One candidate at a time, PBEsol calculations in Quantum ESPRESSO are used to find which of 9 gold-doped crystals that contain palladium reaches a change in volume per atom of 0.57 %, to within 0.02 %.

The table below lists the distance to the site's neighbours for each candidate, as obtained in earlier calculations.

| candidate | crystal structure | defect | mean distance to neighbours (Å) |
|---|---|---|---|
| SrPd2Ge2 | I4/mmm | Au-doped, cell of 25 atoms | 2.5732 |
| LiPd2Ge | Heusler | Au-doped, cell of 32 atoms | 2.6255 |
| Ti5Pd3Si8 | Pm | Au-doped, cell of 32 atoms | 2.6513 |
| ZnPdP4 | Pc | Au-doped, cell of 24 atoms | 2.5842 |
| TiPd2 | I4/mmm | Au-doped, cell of 27 atoms | 2.8942 |
| ScPdSb | Imm2 | Au-doped, +0.75% biaxial strain in the (110) plane, cell of 24 atoms | 2.7894 |
| PdPtSi | I-4m2 | Au-doped, +3% biaxial strain in the (001) plane, cell of 24 atoms | 2.7309 |
| Sr2PdO3 | Immm | Au-doped, cell of 30 atoms | 2.0481 |
| PdAs2 | Pa-3 | Au-doped, cell of 24 atoms | 2.5674 |

In earlier results for gold-doped crystals that contain palladium, the change in volume per atom is mostly smaller where the distance to the site's neighbours is larger. This was taken as a guide for the search among gold-doped crystals that contain palladium. First run, Au-doped Sr2PdO3: change in volume per atom 1.04 %. This is too high, so a crystal with a larger distance to the site's neighbours is taken next: Au-doped PdAs2, with 2.5674 Å. It gives 1.12 %. The result for Au-doped PdAs2 moved away from the target, against the rule of thumb. The distance to the site's neighbours is therefore not all that counts. The search is continued. Since the result is too high, Au-doped TiPd2 follows, its distance to the site's neighbours being larger at 2.8942 Å. It gives 0.58 %. This result meets the target of 0.57 %, so the crystal sought has been found, after three runs.